The question here is at which strain along [11-20] under uniaxial stress the density of BaSrO2 (P-6m2) reaches 5.752 g/cm³, within 0.005 g/cm³. We answer it with calculations using PET-MAD-S 1.6 in UPET 0.3.1. Results can be looked up for the settings -2, -1, 0, +1 and +2 %, but not for any intermediate setting.

We start at 0 %, which gives 5.698 g/cm³. The value so far is too low. Since stretching a crystal usually lowers its density, the next run moves to -2 %, which gives 5.749 g/cm³. This meets the target within the tolerance. In total the search took two runs.